We seek the biaxial strain in the (001) plane at which Pb3Se2S (Immm) has a volume per atom of 29.1 Å³, to within 0.1 Å³. The answer comes from SevenNet-0 calculations run in SevenNet. The accessible settings are limited to -1.2, 0, +1.2 and +2.4 %.

The search begins at -1.2 %, which yields 28.7 Å³. Because stretching a crystal usually gives it more volume, the search can respond to a value that is too low in a definite way. It continues with 0 %. That run gives 29.1 Å³. The target of 29.1 Å³ is thus met within the tolerance. The search ends after two runs.